Which of 11 single layers has an electron affinity of 1.2 eV, within 0.1 eV? We answer this by calculating candidates one by one with HSE06 in VASP. The geometries used here come from an earlier relaxation with PBE. For each candidate the band gap is already known from earlier calculations. These values are collected below.

```
candidate    band gap (eV)
Ge4Se3S                1.8
GeSnI4                 2.5
Zn3GeTeSe2S            2.1
CdI2                   3.5
CaO                    3.6
ZnHgBr4                3.2
Bi4TeS5                1.6
PtSnTe4                0.4
ZrSn2S6                1.8
ZrHfTeSeS2             0.7
BiAs3Te4Se2            1.0
```

The choice is guided by a trend seen in earlier results for single layers: a larger band gap mostly comes with a smaller electron affinity.

The first candidate is PtSnTe4, and its electron affinity comes out as 4.8 eV. The result is too high. Following the rule of thumb, we pick CaO, which has a larger band gap of 3.6 eV, and obtain 1.2 eV. This is the crystal that was sought, so the search ends here.